This section determines the biaxial strain in the (0001) plane at which the volume per atom of Ge3Sn3N8 (P-6) reaches 14.089 Å³, within 0.050 Å³, using PBEsol calculations in VASP. Runs can be carried out at -3, -2, -1 and 0 %, and at no other setting.

The search begins at 0 %, where the result is 14.194 Å³. Physical reasoning fixes the next step. The present value is too high, and stretching a crystal usually gives it more volume, so the search continues with −1 %, giving 13.953 Å³. Between the neighbouring settings −1 % and 0 % the result passes the target of 14.089 Å³, yet neither value is within the tolerance. The best available approximation is 0 %, which gives 14.194 Å³. Linear interpolation places the target at roughly −0.4 %.